The question here is which biaxial strain in the (100) plane gives Hf3TiN4 (Cmmm) a mean nearest-neighbour distance of 2.209 Å, within 0.003 Å. I calculated it with MACE-MPA-0 in MACE 0.3.16. Runs are possible at -2, -1, 0, +1 and +2 % and at no other settings.

At 0 % the result is 2.232 Å.

The result so far is too high. Since stretching a crystal usually moves its atoms apart, I moved to -2 %, which gives 2.187 Å.

The linear estimate from the last two points is about -1.0 %. I ran the closest available setting, -1 %, and got 2.211 Å.

This lies within the tolerance, which ends the search after three runs.